Which of 14 crystals of space group I4/mmm has a formation energy of -0.3983 eV/atom, within 0.0800 eV/atom? We calculate the formation energy with r2SCAN+rVV10 in the unnamed code, one candidate at a time.

The following table collects the mean nearest-neighbour distance of the candidates, as earlier calculations give it.

```
candidate	mean nearest-neighbour distance (Å)
InNi2Cu	2.5810
V7Ru	2.5444
Ba4TaNbAl2O12	2.1280
Ti2CO2	2.0408
InAg4Sn2Sb	2.8264
Cd4Bi2O	2.5003
In2FeF4	2.2458
InCuPd2	2.7247
InNi3	2.5720
ZrNi2Si2	2.3757
Nb8In	2.8334
NiAuSn	2.6684
NbSi2	2.6753
Zr2CS2	2.3997
```

Earlier results for crystals of space group I4/mmm guide the search. In these crystals, the formation energy is mostly higher when the mean nearest-neighbour distance is larger.

A first calculation for Ba4TaNbAl2O12 yields -3.2862 eV/atom. The result lies below the target. We therefore turn to Nb8In, whose mean nearest-neighbour distance of 2.8334 Å is larger, and obtain -0.0176 eV/atom. A linear estimate from the last two results points to a mean nearest-neighbour distance near 2.7512 Å. The closest remaining candidate is InCuPd2 (2.7247 Å), which yields -0.4551 eV/atom. So the search ends here, with the crystal it looks for.